Candidates come from a set of 15 crystals with the cubic perovskite structure, and PBEsol calculations in VASP 6.6.1 give the transverse speed of sound of each in turn until one reaches 1.785 km/s, within 0.100 km/s. For each candidate, earlier calculations supply the volume per atom, shown in the table that follows.

| candidate | volume per atom (Å³) |
|---|---|
| CaSnO3 | 13.02 |
| KTaS3 | 22.26 |
| BaPbO3 | 15.82 |
| NaCdF3 | 16.66 |
| NaAgF3 | 15.56 |
| CsHgF3 | 19.20 |
| CsMgF3 | 14.54 |
| RbCaF3 | 17.52 |
| SrCrO3 | 10.85 |
| SrSiO3 | 9.79 |
| RuPbO3 | 12.13 |
| RbSnI3 | 46.47 |
| CsGeBr3 | 32.62 |
| LuGaO3 | 10.76 |
| RbPbI3 | 48.36 |

The search draws on earlier results for crystals with the cubic perovskite structure, which show that a larger volume per atom mostly comes with a lower transverse speed of sound.

First, we calculate SrSiO3 and obtain 5.334 km/s. The result lies above the target. We move to a larger volume per atom and take RbSnI3 (46.47 Å³), which yields 1.361 km/s. Too low, so we turn to CsGeBr3, whose volume per atom of 32.62 Å³ is smaller. It gives 1.805 km/s. With this result, the crystal matches the target, and the search finishes.